# ScAgO2 (P6_3/mmc): in-plane stress against biaxial strain in the (0001) plane

The task is to find the biaxial strain in the (0001) plane for which the in-plane stress of ScAgO2 (P6_3/mmc) equals -2.557 GPa, allowing 0.200 GPa. Runs are done with PBEsol in Quantum ESPRESSO. Possible settings for the runs: -1, -0.5, +0.5 and +1 % only.

The first calculation, at +0.5 %, comes out at 1.158 GPa. The result is too high, and more stretching needs more tensile stress. Moved to -0.5 % accordingly, which gives -1.204 GPa. The last two runs, joined by a straight line, meet the target at roughly -1.07 %. Using -1 %, the nearest available, gives -2.443 GPa. Inside the tolerance, so search finished. Total: three runs.